For Li4TiNb3 (Im-3m), the question is which biaxial strain in the (111) plane gives a density of 5.30 g/cm³ within 0.01 g/cm³. Each run is an LDA calculation in GPAW. The answer is limited to the computed settings, which are -3, -2, -1 and 0 %.

The search begins at 0 % with a result of 5.11 g/cm³. The value so far is too low. Since stretching a crystal usually lowers its density, the next run uses -1 %, which gives 5.18 g/cm³. The last two results, joined by a straight line, point to about -2.7 %. At -3 %, the nearest setting, the result is 5.30 g/cm³. The result lies within the tolerance, and the search stops here.

The runs described above appear in the following table in order of execution.

| strain (%) | density (g/cm³) |
|---|---|
| 0 | 5.11 |
| -1 | 5.18 |
| -3 | 5.30 |